Finding the strain along the line at right angles to a shortest lattice vector under uniaxial stress at which PbIF (single layer) reaches a target electron affinity

Using LDA in SIESTA, we look for the strain along the line at right angles to a shortest lattice vector under uniaxial stress that brings the electron affinity of PbIF (single layer) to 4.34 eV, within 0.01 eV. We're limited here, because the only settings available for a run are -1, 0, +1 and +2 %.

The first run is at 0 %, and it comes out at 4.37 eV.

That is too high, and from a single run we can't tell which way to move, so the second run goes at +1 %. It gives 4.40 eV.

From the last two runs, a straight line suggests about −1.0 %. So −1 % is next, being the nearest we have, and it comes out at 4.34 eV.

This lands close enough to 4.34 eV, so we are done after three runs.